Finding a crystal with the wanted density among crystals that contain phosphorus

Our target is a density of 2.311 g/cm³, within 0.100 g/cm³, among 13 crystals that contain phosphorus. The density is calculated one crystal at a time with r2SCAN+rVV10 in VASP 6.6.1.

For each candidate we already know the mean atomic mass, shown in the table below.

| candidate | structure | mean atomic mass (u) |
|---|---|---|
| In2PN | P-4m2 | 69 |
| Ga3SbAsP | P3m1 | 73 |
| B2PN | P-4m2 | 17 |
| InBPN | Pmm2 | 43 |
| BSbAsP | R3m | 60 |
| AsPTe2Se | R3m | 88 |
| AlSbAsP | R3m | 64 |
| AlP | zinc blende | 29 |
| B3PN2 | P-6m2 | 15 |
| Al4As3P | Pc | 45 |
| InB2P3 | Fmm2 | 38 |
| In3B3PN5 | P3m1 | 40 |
| Ga3InAsP3 | P3m1 | 61 |

We can use a trend from earlier results. For crystals that contain phosphorus, the density is mostly higher where the mean atomic mass is higher.

Our first calculation, for AsPTe2Se, gives 5.726 g/cm³. The value is too high. Going to a lower mean atomic mass, the next candidate is InB2P3 at 38 u, giving 3.314 g/cm³. By a linear estimate, the target should sit at a mean atomic mass near 17 u. So we try B2PN, whose mean atomic mass of 17 u is closest, and obtain 3.186 g/cm³. Too high, so we move to a lower mean atomic mass and try B3PN2 (15 u), which gives 2.219 g/cm³. That matches 2.311 g/cm³ within the tolerance, so this crystal is our answer.